A crystal with a given minimum direct gap among crystals of four elements

The aim is to find, among 11 crystals of four elements, one with a minimum direct gap of 0.990 eV ± 0.090 eV. Candidates are calculated one by one with PBEsol in VASP 6.6.1.

The following table gives the volume per atom of every candidate. The values come from earlier calculations.

```
candidate   structure  volume per atom (Å³)
LaAlAg2O4        C2/m                 14.72
RbNaSeO4        P-3m1                 16.25
ZnCd3Se2S2         Pm                 24.92
Zn5Te2Se2S       Imm2                 23.85
KIn3P2Te2       P-4m2                 32.99
ScNbPb2O6        Amm2                 13.72
SrLi2SnS4       I-42m                 21.65
ScAl2Ga3N6       P31m                 11.48
YAl4Ga3N8          Pm                 11.63
Li2YInO4        I-4m2                 11.54
Ba2ZrPbO6        I4/m                 15.01
```

Among crystals of four elements, earlier results link a larger volume per atom to a smaller minimum direct gap in most cases. We use this to choose.

The first candidate is YAl4Ga3N8. Its minimum direct gap comes out at 2.581 eV. This is too high. A crystal with a larger volume per atom is next: SrLi2SnS4, with 21.65 Å³. It gives 2.416 eV. Too high. Next is ZnCd3Se2S2, whose volume per atom is larger at 24.92 Å³. The result is 0.772 eV. Linear estimate: a volume per atom of about 24.49 Å³. Nearest candidate left: Zn5Te2Se2S, with 23.85 Å³. Result: 0.983 eV. This crystal is the one that was looked for.